## Determination of the strain along [100] under uniaxial stress that gives FeNiB2 (Amm2) the required uniaxial stress

The aim is to find the strain along [100] under uniaxial stress at which the uniaxial stress of FeNiB2 (Amm2) reaches −3.872 GPa, within 0.400 GPa. This is determined by calculations with PET-OMat-S in UPET. Calculations are available only at the following settings: -1.5, -0.75, +0.75 and +1.5 %.

An initial calculation at +1.5 % yields 4.098 GPa. At this stage the result is too high. It is known that more stretching needs more tensile stress. The search therefore moves to −0.75 %, where the calculated value is −2.046 GPa.

The straight line through the two latest results crosses the target at about −1.42 %. Accordingly, the next run is made at −1.5 %, the closest available setting. It gives −4.090 GPa. This is sufficiently close to −3.872 GPa, and the search concludes at this point.

All runs discussed in this section are collected in the following table, ordered as they were made.

| strain (%) | uniaxial stress (GPa) |
|---|---|
| 1.5 | 4.098 |
| −0.75 | −2.046 |
| −1.5 | −4.090 |